# On the pressure required for a given density of Al2GaIn4P7 (R3m)

This section seeks the pressure that brings the density of Al2GaIn4P7 (R3m) to 4.206 g/cm³ within 0.006 g/cm³, using a series of PET-OMAD-S calculations in UPET 0.3.1. The set of settings at which calculations were possible is limited to 0, 0.5, 1 and 2 GPa.

The first calculation, at 0 GPa, gives 4.095 g/cm³.
The value obtained so far is too low. Since pressure raises the density, the next run uses 1 GPa, which gives 4.151 g/cm³.
A linear estimate from the last two runs places the target near 1.98 GPa. The closest setting that can be used is 2 GPa, and there the value is 4.205 g/cm³.
The result at 2 GPa, 4.205 g/cm³, satisfies the target, so 2 GPa is taken as the answer.